At which share of O replaced by S does the lattice parameter a of Al4CO4 (Cmc2_1) reach 5.765 Å, within 0.007 Å? We answered this with calculations using PBEsol in the unnamed plane-wave code. The available runs are restricted to 0, 3.12, 6.25 and 12.5 %, and intermediate settings were not computed.

The search began at 3.12 %, where the value is 5.797 Å. Since the value is too high and one run cannot tell which way to go, we checked 6.25 % as well and found 5.840 Å.

A straight line through the last two runs reaches the target at about 0.8 %. The nearest available setting is 0 %, which gives 5.760 Å. This lies within the tolerance around the target of 5.765 Å, so the search ends after three runs.